The question was at which biaxial strain in the (100) plane the density of In2AsP (P-4m2) reaches 5.198 g/cm³, within 0.010 g/cm³. It was answered by calculations with LDA in VASP. Only -2, -1, 0, +1 and +2 % are available as settings for these runs.

The search was started at 0 %, where 5.335 g/cm³ was obtained. Because the result so far was too high and stretching a crystal usually lowers its density, +2 % was chosen next. It gave 5.197 g/cm³. The tolerance is met by this value, so the search was concluded. Exactly 5.198 g/cm³ would be obtained at about +1.99 %, as estimated by interpolation between the runs.